The task was to find the biaxial strain in the (001) plane at which the minimum optical phonon frequency of ZrTiN2 (P4/mmm) reached 234.05 cm⁻¹, within 0.50 cm⁻¹. This was determined with PBEsol calculations in VASP. Runs were restricted to -2.4, -1.6, -0.8 and 0 %.

The search started at -0.8 %, which gave 228.98 cm⁻¹. The result fell short of the target, and a single run did not show which way to go. A second run at -1.6 % gave 232.05 cm⁻¹. A straight line through the last two runs reached the target at about -2.12 %. The nearest available setting was -2.4 %, which gave 234.35 cm⁻¹. This satisfied the target value, 234.05 cm⁻¹, within the tolerance. The search was stopped after three runs.